## Tuning the volume per atom of Nb2CN (P-3m1) through the biaxial strain in the (0001) plane

To find out at which biaxial strain in the (0001) plane the volume per atom of Nb2CN (P-3m1) equals 11.503 Å³ to within 0.020 Å³, a series of LAK calculations was run in VASP. Only the settings -1, 0, +1 and +2 % were available for the runs.

The search begins at −1 %, where the result is 11.009 Å³. Physics gives a clear hint here: stretching a crystal usually gives it more volume. With the value too low, the next setting to try was 0 %, and it produced 11.176 Å³. The last two runs give a straight line that meets the target at roughly +2.0 %, and the run at the closest available setting, +2 %, gives 11.508 Å³. That is within the tolerance, so this run concluded the search.